# Locating a wanted maximum atomic spin moment among films that contain cobalt

Calculations with LDA in VASP search 12 films that contain cobalt for a maximum atomic spin moment of 1.71 μB, within 0.05 μB, one candidate at a time. The table below collects the mean nearest-neighbour distance of every candidate, taken from earlier calculations.

| candidate | crystal structure | film | mean nearest-neighbour distance (Å) |
|---|---|---|---|
| Li3AlFeCoO6(010) | – | 8 Å, Fe at the surface | 1.8851 |
| Fe2CoNi(110) | P4/mmm | 6.1 Å | 2.3535 |
| FeCoRuSi(110) | F-43m | 4.0 Å | 2.3685 |
| CoIr(11-20) | R-3m | 5.2 Å | 2.4267 |
| FeCo(110) | CsCl type | 7.8 Å | 2.3509 |
| Fe2CoNi2Pt(100) | – | 12 Å, Pt at the surface | 2.3999 |
| TiFeCoRe(110) | P4mm | 6.2 Å | 2.3787 |
| In2CoNi(110) | P4/mmm | 8.6 Å | 2.5895 |
| Co3Cu2(001) | Immm | 6.1 Å | 2.3258 |
| CoRh(100) | Pmmn | 7.8 Å | 2.4217 |
| CoPd(10-10) | P-3m1 | 4.5 Å | 2.4135 |
| FeCoNi(010) | Imm2 | 8.7 Å | 2.3940 |

Earlier results indicate that, within films that contain cobalt, the maximum atomic spin moment is mostly smaller where the mean nearest-neighbour distance is larger. This trend guides the selection.

The first candidate is In2CoNi(110), and its maximum atomic spin moment is 0.37 μB.

To raise the result, the next candidate is Co3Cu2(001), whose mean nearest-neighbour distance of 2.3258 Å is smaller. It gives 1.67 μB.

This crystal is the one the search looks for, so the search ends.